### Screening crystals of space group C2/m by minimum direct gap

One at a time, candidates from 11 crystals of space group C2/m are calculated with r2SCAN+D4 in the unnamed plane-wave code until one shows a minimum direct gap of 1.80 eV, within 0.07 eV. From earlier calculations, the mean nearest-neighbour distances of the candidates are as follows.

| candidate | mean nearest-neighbour distance (Å) |
|---|---|
| As2Se3 | 2.4796 |
| InS | 2.5497 |
| InSe | 2.6799 |
| As2Te3 | 2.7022 |
| H4C9N2O | 1.2009 |
| ZnCd3O4 | 2.2337 |
| Ga3AlN4 | 2.0619 |
| MgZn4O5 | 2.1099 |
| Li3Al2GaO6 | 1.9555 |
| As2S3 | 2.3090 |
| Ba2Cu2O3 | 1.9879 |

Among crystals of space group C2/m, a larger mean nearest-neighbour distance has mostly gone together with a smaller minimum direct gap in earlier results, and the choice of candidates follows this trend. The first candidate is As2Te3, whose minimum direct gap comes out as 0.66 eV. This is too low, so a crystal with a smaller mean nearest-neighbour distance comes next: As2Se3, with a mean nearest-neighbour distance of 2.4796 Å. It gives 0.84 eV. A linear estimate from the last two results places the target near a mean nearest-neighbour distance of 1.2924 Å. The closest remaining candidate is H4C9N2O, at 1.2009 Å, which yields 1.79 eV. With this result the search is complete after three runs, and this crystal is the one sought.